This search uses PBEsol in GPAW 26.7.0 to find out at which strain along [0001] under uniaxial stress the volume per atom of BaAlBO3F2 (P-62c) comes to 12.005 Å³, within 0.010 Å³. Runs can be done only at -1.5, -0.75, 0, +0.75 and +1.5 %, and at no other settings.

First up is 0 %, giving 11.942 Å³. +1.5 % comes next, because the value is too low and stretching a crystal usually gives it more volume. This run gives 12.060 Å³. Drawing a straight line through the last two results puts the target near +0.80 %. We run the nearest available setting, +0.75 %, and get 12.001 Å³. This result is within tolerance, and the search is done.